For CaC2 (I4/mmm), the pressure that gives a mean nearest-neighbour distance of 1.6710 Å, within 0.0020 Å, is sought with PBEsol calculations in VASP. Only the settings 0, 5, 10 and 15 GPa are available for runs.

A first calculation at 0 GPa yields 1.6884 Å. The current value is too high. As pressure usually brings the atoms closer together, the search steps to 10 GPa and obtains 1.6583 Å. On a straight line through the last two points, the target lies at about 5.8 GPa. A run at the nearest setting, 5 GPa, gives 1.6720 Å. That meets the target of 1.6710 Å within tolerance. The search stops here, after three runs.